Finding the pressure at which NbAlO4 (P-4m2) reaches a target minimum direct gap

The pressure is sought at which the minimum direct gap of NbAlO4 (P-4m2) reaches 2.92 eV, within 0.01 eV. This is answered by calculations with mBJ in VASP 6.6.1. The crystal structures were relaxed beforehand with PBE. This is a different method. Calculations can be carried out at 0, 2, 4, 6 and 8 GPa, and at no other settings.

At 0 GPa, a first value of 2.88 eV is obtained. Too low a value was returned by the first run. That run had been made at an extreme setting. For this reason the remaining candidates all lie on one side, and 4 GPa is taken next. The result is 2.95 eV. From a linear estimate, the target is expected near 2.3 GPa. So 2 GPa is used, as the closest setting. The result is 2.92 eV. The tolerance is met, so no further runs are needed.

The table below lists each run from the text above. The order is that in which the runs were made.

| pressure (GPa) | minimum direct gap (eV) |
|---|---|
| 0 | 2.88 |
| 4 | 2.95 |
| 2 | 2.92 |